## Ba2N (R-3m): adjusting the biaxial strain in the (0001) plane to set the Fermi velocity

To find the biaxial strain in the (0001) plane at which Ba2N (R-3m) has a Fermi velocity of 2.968 ×10⁵ m/s (within 0.008 ×10⁵ m/s), I ran optB88-vdW calculations in SIESTA. The set of possible settings is fixed: 0, +1, +2 and +3 %.

At 0 %, the first calculation gives 2.935 ×10⁵ m/s.
The opening run was at the limit of the settings and gave too low a value. All other settings are therefore on the same side, and +2 % came next. It returned 3.014 ×10⁵ m/s.
Linearly, the last two runs point to about +0.8 %. The nearest setting is +1 %, and the calculation there gives 2.962 ×10⁵ m/s.
That meets the target within the tolerance, and the search ends there.